## Finding the right biaxial strain in the (0001) plane for a target density in ZnGaPS (R3m)

For ZnGaPS (R3m), I searched for the biaxial strain in the (0001) plane that sets its density to 4.172 g/cm³, within 0.005 g/cm³, using PBEsol in VASP 6.6.1. Only the following settings could be computed: -1.5, -1, -0.5 and 0 %.

I began with −0.5 %, which gives 4.202 g/cm³. So far the value was too high. It is well established that stretching a crystal usually lowers its density, so the next setting to try was 0 %, and it gave 4.171 g/cm³.

This is within the tolerance, so the search is over. Interpolated between the runs, the point of exactly 4.172 g/cm³ comes at about −0.016 %.